A band gap of 0.877 eV, within 0.080 eV, was sought among 9 films with (100) faces by calculating one candidate at a time with PBEsol in VASP.

The mean nearest-neighbour distance of each candidate, as known from earlier calculations, is listed in the following table.

| candidate | crystal structure | film | mean nearest-neighbour distance (Å) |
|---|---|---|---|
| ZnSiN2(100) | Pna2_1 | 13.1 Å | 1.775 |
| Al3Ga2As3P2(100) | Imm2 | 4.0 Å | 2.349 |
| CaAg(100) | Cmcm | 6.1 Å | 2.934 |
| Cu3Ge(100) | Pmmn | 6.2 Å | 2.562 |
| Al3Ni2Ru(100) | Cmmm | 4.0 Å | 2.487 |
| ThAu2Si2(100) | I4/mmm | 6.5 Å | 2.585 |
| TiIrO4(100) | Cmmm | 12.8 Å | 1.921 |
| AlIn4As5(100) | I-4m2 | 6.4 Å | 2.582 |
| BSbO4(100) | I-4 | 12.0 Å | 1.532 |

For films with (100) faces, earlier results indicate that the band gap is mostly smaller where the mean nearest-neighbour distance is larger. This was taken into account when the candidates were chosen. First, TiIrO4(100) was calculated, yielding a band gap of 0.000 eV. This result is too low, so a candidate with a smaller mean nearest-neighbour distance was taken next: BSbO4(100), with a mean nearest-neighbour distance of 1.532 Å. It gave 2.294 eV. The two most recent results, joined by a straight line, point to a mean nearest-neighbour distance of roughly 1.772 Å. ZnSiN2(100), with 1.775 Å, is the nearest remaining candidate, and its calculation gave 2.098 eV. The search was concluded without a match. On the basis of the results obtained and the rule by which the search was guided, the sought crystal would be expected to have a mean nearest-neighbour distance between 1.775 Å and 1.921 Å, but none of the remaining untried candidates falls in that range. The closest value found was that of TiIrO4(100), at 0.000 eV.